To find the strain along [010] under uniaxial stress giving Li8SiGeO8 (Amm2) a transverse strain of -0.21 % (tolerance 0.05 %), a series of rigid-ion Morse calculations was run in LAMMPS 22 Jul 2025. Runs are limited to -1.6, -0.8, +0.8 and +1.6 %.

The search starts at +1.6 %, with a result of -0.48 %. Given that the present value is too low and that a crystal that is stretched in one direction usually shrinks across it, the appropriate next setting is +0.8 %. It gives -0.24 %. This meets the target of -0.21 % within the tolerance, and the search stops here.